Objective: an ionisation energy of 6.657 eV ± 0.100 eV among 11 films that contain barium. Method: PBE in GPAW, one candidate per run.

The candidates and their band gaps, as obtained in earlier calculations, are listed here.

```
candidate        crystal structure                     film  band gap (eV)
BaHfBiSb(11-20)                R3m                    4.4 Å          0.808
BaSnF6(11-20)                  R-3                    7.6 Å          5.306
Ba2ZnMoO6(110)               Fm-3m                   11.6 Å          1.902
BaSrO2(110)                 P4/mmm                    5.4 Å          1.639
BaS(110)                 rock salt                    6.8 Å          1.181
Ba2SO(11-20)                  P3m1                    9.2 Å          2.144
Ba2TaBiO6(010)                C2/m                   12.2 Å          2.544
BaClF(100)                  P4/nmm                    6.6 Å          4.703
BaPbCl4(110)                     –  10 Å, Pb at the surface          3.562
Ba2LaNbO6(010)                C2/m                    6.1 Å          2.235
BaSeO4(100)                   Pnma                    4.6 Å          3.985
```

Earlier results for films that contain barium show that those with a larger band gap mostly have a higher ionisation energy. This guides the choice of candidates. Starting with BaHfBiSb(11-20), the calculated ionisation energy is 3.948 eV. The value falls short of the target. Next is Ba2TaBiO6(010), which has a larger band gap (2.544 eV). Result: 5.191 eV. A straight line through the two latest points meets the target near a band gap of 4.591 eV, so BaClF(100) (4.703 eV) is chosen. Result: 5.978 eV. Since the result is below target, BaSnF6(11-20) is chosen for its larger band gap of 5.306 eV. It gives 9.331 eV. Result of four runs: the target of 6.657 eV was not reached. According to the data collected and the rule used to choose candidates, the wanted crystal should have its band gap between 4.703 eV and 5.306 eV. No untried candidate lies in that interval. The nearest value was 5.978 eV, for BaClF(100).